Which of 8 crystals that contain aluminium has a Young's modulus of 191.75 GPa, within 5.00 GPa? The Young's modulus is determined for one candidate at a time with GPAW using r2SCAN+D3(BJ).

The table below lists the mean nearest-neighbour distance of each candidate, taken from earlier calculations.

| candidate | structure | mean nearest-neighbour distance (Å) |
|---|---|---|
| AlGaInAs3 | P3m1 | 2.49 |
| AlGaInSb3 | P3m1 | 2.69 |
| AlBAs2 | R3m | 2.18 |
| AlN | wurtzite | 1.89 |
| AlIn3Sb4 | Pmm2 | 2.74 |
| AlGaSbP | Pmm2 | 2.46 |
| AlBP2 | R3m | 2.08 |
| AlGaIn2Te4 | P3m1 | 2.69 |

The choice of candidates was guided by earlier results for crystals that contain aluminium, in which a larger mean nearest-neighbour distance is mostly accompanied by a lower Young's modulus. The search starts with AlGaSbP, for which the calculation gives 105.57 GPa. Since the target is undershot, the next candidate is AlBAs2, whose mean nearest-neighbour distance is smaller at 2.18 Å, and it returns 159.85 GPa. Drawing a straight line through the two most recent results places the target at a mean nearest-neighbour distance of roughly 2.02 Å, which leads to AlBP2 (2.08 Å) and a result of 190.73 GPa. As this result meets the target within the tolerance, this crystal is the one being looked for, and the search was complete after three runs.